The formation energy of CN (Pnnm) as a function of share of C replaced by Si

The aim was to find the share of C replaced by Si at which CN (Pnnm) has a formation energy of -1.01 eV/atom, to within 0.06 eV/atom, using PET-MAD-S 1.6 calculations in UPET. Calculations are available only at 0, 25, 50, 75 and 100 %, so the answer is limited to these settings.

We started at 75 %, which gives -0.49 eV/atom. This is too high, and since one run does not show which way to go, we made a second run at 25 %, which gives 0.20 eV/atom.

The value moved away from the target, and the next run was therefore at 100 %, on the opposite side. It gives -0.97 eV/atom. The result falls within the tolerance, so no further runs are needed. In total the search took three runs.